Tuning the strain normal to the plane of MnFe2Ni7Pd2 (Pmm2) by biaxial strain in the (001) plane

Which biaxial strain in the (001) plane gives MnFe2Ni7Pd2 (Pmm2) a strain normal to the plane of −1.57 %, within 0.40 %? Runs with PBEsol in VASP settle it. You can run the calculation at -3, -1.5, +1.5 and +3 %, but at no other setting.

The run at +3 % comes first and returns −3.60 %. The current result is too low. Because a crystal that is stretched in a plane usually gets thinner across it, the step goes to +1.5 %. It gives −1.76 %. That meets the target −1.57 % within the tolerance. Search complete after two runs.